We sought to identify which of 11 crystals of four elements has an effective hole mass of 1.3 mₑ, to within 0.1 mₑ, by calculating the effective hole mass of one candidate at a time with r2SCAN+D3(BJ) in the unnamed plane-wave code.

Earlier calculations provide the minimum direct gap of each candidate. These are collected in the following table.

| candidate | minimum direct gap (eV) |
|---|---|
| ScGaAu2Se4 (P-3m1) | 0.428 |
| Zn2GeSnAs4 (I-4) | 0.570 |
| AlGa2In3P6 (P31m) | 1.484 |
| WMoTe2S2 (Cm) | 1.088 |
| La2MgHfO6 (R-3) | 5.016 |
| H4CSN2 (P2_1/c) | 4.765 |
| AlB5P3N3 (Amm2) | 0.794 |
| Zn4SiGe3N8 (P1) | 2.493 |
| GaInTeSe (R3m) | 0.957 |
| Zr2Hf3SeS9 (Cm) | 1.220 |
| CuAg2PS4 (I-4) | 1.681 |

For crystals of four elements, previous calculations indicate that those with a larger minimum direct gap mostly also have a larger effective hole mass, and the next candidate was chosen on this basis.

The first candidate, ScGaAu2Se4, gave an effective hole mass of 0.5 mₑ. To raise the value, a candidate with a larger minimum direct gap was selected. CuAg2PS4, with 1.681 eV, gave 0.9 mₑ. Joining the last two results by a straight line gives a minimum direct gap of approximately 2.934 eV for the target. The candidate nearest to this, Zn4SiGe3N8 (2.493 eV), returned 1.2 mₑ. This crystal thus satisfies the target of 1.3 mₑ and concludes the search.